At what pressure does NbN (WC type) arrive at a lattice parameter a of 2.920 Å, give or take 0.002 Å? The search below answers this with AM05 calculations in VASP. Because runs can only be performed at 0, 3, 6, 9 and 12 GPa, the question comes down to choosing among these settings.

The search begins at 3 GPa, where the result is 2.937 Å. So far the result is too high. Physics offers a guide here: pressure usually shortens the lattice parameters. Following that hint, the next run uses 6 GPa and yields 2.928 Å. A linear estimate from the last two runs points to roughly 8.7 GPa, so the next run uses the nearest available setting, 9 GPa, and yields 2.920 Å. The result sits close enough to the target to count as a hit, and the search finishes after three runs.

The following table brings all of the runs together, keeping the order in which they were done.

<table>
<tr><th>pressure (GPa)</th><th>a (Å)</th></tr>
<tr><td>3</td><td>2.937</td></tr>
<tr><td>6</td><td>2.928</td></tr>
<tr><td>9</td><td>2.920</td></tr>
</table>